At what biaxial strain in the (001) plane does Sr3HfTi2O9 (P4/mmm) reach a density of 5.72 g/cm³, to within 0.01 g/cm³? I run PBE calculations in VASP to answer that. The available runs cover 0, +0.75, +1.5 and +2.25 %, with nothing in between.

The first run, at 0 %, gives 5.83 g/cm³. The value so far is too high. Since stretching a crystal usually lowers its density, I move to +1.5 %, which gives 5.70 g/cm³. The target lies between the results at 0 % and +1.5 %, so I try +0.75 %, which lies between them. It gives 5.76 g/cm³. Although 5.72 g/cm³ falls between the results for the neighbouring settings +0.75 % and +1.5 %, neither of them comes within the tolerance, so the search ends without a match. Of the two, +1.5 % comes closest with 5.70 g/cm³, and interpolating linearly between them puts the target near +1.25 %.

The table below lists all the runs I describe above, in the order I ran them.

| strain (%) | density (g/cm³) |
|---|---|
| 0 | 5.83 |
| 1.5 | 5.70 |
| 0.75 | 5.76 |